Identification of a crystal with a target defect formation energy among cadmium vacancies in crystals that contain sulfur

The question to be answered is which of 12 cadmium vacancies in crystals that contain sulfur has a defect formation energy of 3.31 eV, within 0.04 eV. The defect formation energy is calculated for one candidate at a time with PBEsol in VASP. Earlier calculations give the maximum shift of a host atom of the candidates, which is tabulated below.

| candidate | crystal structure | defect | max. shift of a host atom (Å) |
|---|---|---|---|
| Zn2Cd4Se3S3 | P3m1 | Cd vacancy (site 3 of 4), cell of 35 atoms | 0.350 |
| ZnCd2SeS2 | I-4m2 | Cd vacancy, cell of 29 atoms | 0.814 |
| Cd2TeS | R3m | Cd vacancy (next to 1 S and 3 Te), cell of 27 atoms | 0.464 |
| MgCdS2 | P3m1 | Cd vacancy, cell of 35 atoms | 0.126 |
| Zn2Cd2SeS3 | P3m1 | Cd vacancy (site 2 of 2), cell of 31 atoms | 0.186 |
| Cd4Se3S | P3m1 | Cd vacancy (site 3 of 4), cell of 31 atoms | 0.299 |
| ZnCd3S4 | P3m1 | Cd vacancy (site 1 of 3), cell of 31 atoms | 0.154 |
| Cd3TeSeS | P3m1 | Cd vacancy (next to 3 S and 1 Se), cell of 23 atoms | 0.264 |
| Cd2HgS3 | P3m1 | Cd vacancy (site 2 of 2), cell of 23 atoms | 0.195 |
| Be3Cd3SeS5 | P3m1 | Cd vacancy (site 2 of 3), cell of 35 atoms | 0.298 |
| Cd6Te3Se2S | P3m1 | Cd vacancy (site 2 of 6), cell of 35 atoms | 0.368 |
| Cd6Se5S | P3m1 | Cd vacancy (site 2 of 6), cell of 35 atoms | 0.316 |

Earlier results for cadmium vacancies in crystals that contain sulfur show that those with a larger maximum shift of a host atom mostly have a lower defect formation energy. This is used to guide the choice of the next candidate.

The first candidate is the Cd vacancy in ZnCd3S4, and its defect formation energy is found to be 3.85 eV. This is too high, so a crystal with a larger maximum shift of a host atom is taken next: the Cd vacancy in Cd6Se5S, whose maximum shift of a host atom is 0.316 Å. It gives 3.29 eV. This meets the target: the Cd vacancy in Cd6Se5S gives 3.29 eV.